Among 9 films that contain germanium, a crystal is sought whose work function is 4.334 eV, to within 0.020 eV. For this purpose the work function is calculated candidate by candidate with PBEsol using the unnamed plane-wave code. The mean nearest-neighbour distance of each candidate is known from earlier calculations and is listed in the table below.

| candidate | crystal structure | film | mean nearest-neighbour distance (Å) |
|---|---|---|---|
| Si3Ge3Sn2C2(11-20) | R3m | 5.6 Å | 2.144 |
| NiPdSiGe(010) | Pmc2_1 | 5.9 Å | 2.338 |
| Ge3Sn3Cl2(10-10) | – | 11 Å, H-capped, Cl at the surface | 2.411 |
| GeBi2Te2Se2(10-11) | R-3m | 10.7 Å | 2.765 |
| ThNiCuGe2(100) | – | 8 Å, Ni at the surface | 2.479 |
| Si5Ge4C(100) | Imm2 | 5.6 Å | 2.183 |
| Mg2Ge(311) | antifluorite | 17.3 Å | 2.680 |
| Ru2SiGe(100) | P2_1 | 14.3 Å | 2.421 |
| TiMnRhGe(110) | F-43m | 12.6 Å | 2.518 |

For films that contain germanium, a larger mean nearest-neighbour distance has mostly been found to go with a smaller work function in earlier results, and the choice of the next candidate is guided accordingly.

As the first candidate, Si5Ge4C(100) is taken. Its work function comes out as 4.713 eV. To lower the result, a crystal with a larger mean nearest-neighbour distance is required, and NiPdSiGe(010), with 2.338 Å, is selected. It gives 4.332 eV. The target of 4.334 eV is met within the tolerance, and the search among the crystals ends here.